## Picking one of the crystals that contain bismuth by its minimum direct gap

The task is to find a crystal with a minimum direct gap of 2.1 eV among 11 crystals that contain bismuth. A result within 0.1 eV counts. We run LDA in VASP 6.6.1, one candidate at a time. Keep in mind where the structures come from. They were relaxed earlier with r2SCAN.

Each candidate's mean atomic mass is known in advance. The table gives it:

```
candidate              mean atomic mass (u)
NaHf2BiO6 (R3)                        68.49
Ge2BiSbS5 (Cm)                        70.70
BiVO4 (I4_1/a)                        53.99
BiPO4 (Cmcm)                          50.66
ZrCoBi (half-Heusler)                119.71
LaAl2BiO6 (R32)                       49.78
Ge2Bi2Te5 (Cm)                       133.47
NaMnBi (P4/nmm)                       95.64
NbBiO4 (P-1)                          60.98
K2TaBiO6 (Fm-3m)                      56.41
SrTiBi2O6 (R32)                       64.94
```

For crystals that contain bismuth, past results show a trend. When the mean atomic mass is higher, the minimum direct gap is mostly smaller. We let this guide the search. The first candidate is SrTiBi2O6. Its minimum direct gap comes out at 0.6 eV. To bring the value up, the next candidate has a lower mean atomic mass: LaAl2BiO6 (49.78 u). The result is 2.8 eV. Fit a straight line to the last two points. The target falls at a mean atomic mass of roughly 54.60 u. We pick BiVO4 (53.99 u), the nearest one left. We get 2.1 eV. So this is the crystal that matches the target of 2.1 eV. The search ends.